I search for the strain along [001] under uniaxial stress that gives TiN (rock salt) a volume per atom of 9.73 Å³, within 0.01 Å³. The runs use PET-OMat-S in UPET. I can run the calculations at -2, -1, 0, +1 and +2 % and at no other settings.

I start at -2 % and get 9.52 Å³.

The value so far is too low. Since stretching a crystal usually gives it more volume, I move to 0 %, which gives 9.62 Å³.

Drawing a straight line through the last two results, I expect the target near +2.2 %. I run the nearest available setting, +2 %, and get 9.73 Å³.

That result is close enough to 9.73 Å³, and the search ends after three runs.